## Finding the share of Ga replaced by Al that gives GaInSb2 (C222) a wanted density

At which share of Ga replaced by Al does GaInSb2 (C222) have a density of 5.31 g/cm³, within 0.03 g/cm³? To find out, we run PBEsol calculations in CP2K 2026.2 at several settings. Here the available settings are 0, 33.3, 66.7 and 100 %, and results exist for no others.

At 100 %, the first run gives a value of 4.90 g/cm³. We started at one end of the available settings, and the value there is too low. Only the settings on the opposite side can help, so the next run uses 66.7 % and yields 5.10 g/cm³.

The linear estimate from the last two runs is about 32 %, so the next run is at the nearest available setting, 33.3 %. It gives 5.29 g/cm³. With this result inside the tolerance, the search is finished.